The target is a Young's modulus of 301.4 GPa, within 10.0 GPa, among 9 crystals that contain vanadium. We evaluate the candidates singly with PET-OMat-S in UPET. The following table collects the formation energy of the candidates, taken from earlier calculations.

```
candidate,structure,formation energy (eV/atom)
V2Co4Si3Ge,Amm2,-0.2594
NbVCN,Pmm2,-0.6775
NbVC2,Imma,-0.4345
TaVIr,Pnma,-0.2466
TiVMnCo,P4mm,-0.3012
Ti2TaVSi6Ge2,C2,-0.4425
VFeBi,half-Heusler,0.2356
TaVN2,P-6m2,-1.1600
Ti2VCN2,P3m1,-1.2992
```

Among crystals that contain vanadium, a higher formation energy mostly goes with a lower Young's modulus, according to earlier results. The search uses this to pick the next candidate.

VFeBi comes first and gives 72.2 GPa.

Too low. The next candidate, Ti2TaVSi6Ge2, has a lower formation energy (-0.4425 eV/atom) and yields 263.5 GPa.

From a linear estimate, the target lies at a formation energy of about -0.5768 eV/atom. Among the candidates left, NbVCN is closest with -0.6775 eV/atom, giving 461.8 GPa.

After three runs, the search ends without a match. The results so far and the search rule place the formation energy of the wanted crystal between -0.6775 eV/atom and -0.4425 eV/atom, yet none of the untried candidates falls in that range. The closest result belongs to Ti2TaVSi6Ge2, at 263.5 GPa.